A screen of films that contain cadmium for a chosen ionisation energy

To find which of 12 films that contain cadmium reaches an ionisation energy of 8.3 eV within 0.1 eV, the candidates are calculated in turn with PBEsol in GPAW. Before these calculations, the structures had been relaxed with a different method, PBE.

The table below lists the band gap of each candidate, taken from earlier calculations.

| candidate | crystal structure | film | band gap (eV) |
|---|---|---|---|
| MgCdSe2(11-20) | P3m1 | 4.3 Å | 2.554 |
| Cd2AsBr(11-20) | P3m1 | 4.5 Å | 1.880 |
| ZnCdSe2(11-20) | P3m1 | 8.4 Å | 1.653 |
| ZnCdHgTe3(010) | – | 9 Å, Te at the surface | 1.093 |
| ZnCdO2(11-20) | P3m1 | 3.4 Å | 1.518 |
| CdF2(111) | fluorite | 12.7 Å | 2.917 |
| ZnCdHgSe3(11-20) | P3m1 | 4.3 Å | 1.851 |
| Cd4Te3Se(010) | Cm | 9.2 Å | 1.500 |
| Cd3Hg3Te2Se4(11-20) | – | 7 Å, Se at the surface | 0.774 |
| Cd2P3Cl(001) | C2/c | 3.8 Å | 1.572 |
| SrMgCdP2(0001) | – | 15 Å, Mg at the surface | 1.017 |
| Zn2Cd2Hg2Te3Se3(010) | – | 9 Å, Se at the surface | 0.849 |

Earlier results for films that contain cadmium show that those with a larger band gap mostly have a higher ionisation energy. The next candidate is chosen with this in mind. The first crystal to be calculated is Cd4Te3Se(010), and the result is 5.5 eV. The last result falls short of the target, so CdF2(111) is calculated next, with a larger band gap of 2.917 eV. It gives 8.3 eV. That meets the target of 8.3 eV within the tolerance, and the search stops after two runs.